The aim was to find the strain along [0001] under uniaxial stress at which the volume per atom of Sn3N4 (P6_3/m) reached 16.896 Å³, within 0.008 Å³. This was determined by calculations with CHGNet 0.3.0+D3(BJ) in the chgnet package. Calculations could be carried out only at -4.5, -3, -1.5 and 0 %.

Starting at 0 %, the calculation returned 16.987 Å³. The value so far was too high. Since stretching a crystal usually gives it more volume, the next run used −3 %, which gave 16.898 Å³. This met the tolerance, and the search stopped after two runs.